# Finding the biaxial strain in its plane at which ZrSnTeSe3 (single layer) reaches a target film height

Our aim is to find the biaxial strain in its plane at which ZrSnTeSe3 (single layer) has a film height of 3.52 Å, within 0.01 Å. To this end we carry out a series of PBEsol calculations in VASP 6.6.1. The calculations, however, can be carried out only at -1.5, 0, +1.5 and +3 %, so any answer has to come from among these settings.

Our first run is made at 0 % and returns 3.48 Å.

Since the result is too low and one point does not reveal the direction, we try -1.5 % next and obtain 3.52 Å. The result therefore lies close enough to the target of 3.52 Å, and we stop after two runs.